We calculate the net spin moment per atom of 10 crystals of space group P3m1 one after another, with r2SCAN+rVV10 in VASP, until one lands within 0.008 μB of 0.315 μB. The crystal structures come from an earlier relaxation with rev-vdW-DF2. Earlier calculations supply the densities of states near the Fermi level listed here for all candidates.

| candidate | DOS within 0.2 eV of the Fermi level (states/eV per atom) |
|---|---|
| TiVPtSe6 | 0.371 |
| HfVPtSe6 | 0.306 |
| ZrVMoS6 | 0.311 |
| HfReTe4 | 0.535 |
| VPbAsN | 0.409 |
| CrAsCl | 0.739 |
| ZrVPtSe6 | 0.331 |
| ZrTiVS6 | 0.194 |
| PtReSnS6 | 0.247 |
| VGe2SbSe5 | 0.325 |

Earlier results for crystals of space group P3m1 show a trend: the densities of states near the Fermi level and net spin moments per atom mostly rise together. This trend steers the choice of the next candidate.

The first candidate is ZrVMoS6, with a net spin moment per atom of 0.117 μB. The result stays under the target. The next candidate, VPbAsN, has a higher density of states near the Fermi level (0.409 states/eV per atom) and gives 0.312 μB. The result matches the target of 0.315 μB within the tolerance. This is the crystal the search looks for.